This search examines 8 crystals that contain chromium for a density of 6.466 g/cm³, with a tolerance of 0.300 g/cm³. Each candidate is calculated individually with PET-OMat-S, using UPET. The following table gives the known mean atomic mass for every candidate.

| candidate | mean atomic mass (u) |
|---|---|
| Cr2S3 (R-3) | 40 |
| TaNbCr2N2 (P4mm) | 68 |
| ScCr2CuS4 (P4/mmm) | 43 |
| CrWN2 (P-3m1) | 66 |
| CrSe (zinc blende) | 65 |
| CrNiPdPt (Cmmm) | 103 |
| Ti2TaCrC2 (P6_3/mmc) | 59 |
| Nb2CrWN4 (Fmm2) | 60 |

The choice of candidates is guided by earlier results for crystals that contain chromium, in which a higher mean atomic mass mostly accompanies a higher density.

For Nb2CrWN4, the first candidate, the density comes out as 9.719 g/cm³.

The value is above the target. A lower mean atomic mass is therefore sought, and Cr2S3 (40 u) is calculated next, giving 3.899 g/cm³.

A linear estimate from the two latest results gives a mean atomic mass of approximately 49 u. Of the candidates not yet calculated, ScCr2CuS4 lies nearest at 43 u, and it yields 4.303 g/cm³.

As the result falls short of the target, the next candidate should have a higher mean atomic mass. Ti2TaCrC2, at 59 u, is chosen and yields 7.840 g/cm³.

On the basis of the results so far and the rule that guided the search, the wanted crystal should have a mean atomic mass between 43 u and 59 u. None of the remaining untried candidates lies in that range, so the search ends here without a match. The closest result was that of Ti2TaCrC2, with 7.840 g/cm³.